**Screening of crystals that contain molybdenum by formation energy**

One candidate at a time, r2SCAN calculations in VASP are used to find which of 12 crystals that contain molybdenum reaches a formation energy of -2.39 eV/atom, to within 0.09 eV/atom.

Values of mean nearest-neighbour distance for the candidates are known from earlier calculations and are given in the following table.

```
candidate            mean nearest-neighbour distance (Å)
Pt2WMo (Pm)                                         2.74
Ni5IrWMo (Amm2)                                     2.52
WMo (Imma)                                          2.74
TiMoSiGe (P-6m2)                                    2.58
WMoO6 (C2/m)                                        1.90
ReWMoS9 (P3m1)                                      2.15
Ta2W2Mo (Cm)                                        2.76
TaW2MoN4 (P-3m1)                                    2.19
Zr3Ta3Mo2Si4 (Amm2)                                 2.63
NaMoO3F (P2_1/m)                                    1.91
Zr2TiMoSi8 (Amm2)                                   2.52
ZrCr2MoN4 (P3m1)                                    2.14
```

In earlier results for crystals that contain molybdenum, the formation energy is mostly higher where the mean nearest-neighbour distance is larger. This was taken as a guide for the search among crystals that contain molybdenum.

For TaW2MoN4, taken first, the formation energy is found to be -0.53 eV/atom. Since the result is too high, NaMoO3F follows, its mean nearest-neighbour distance being smaller at 1.91 Å. It gives -2.43 eV/atom. With this result the search ends, since this crystal is the one being looked for.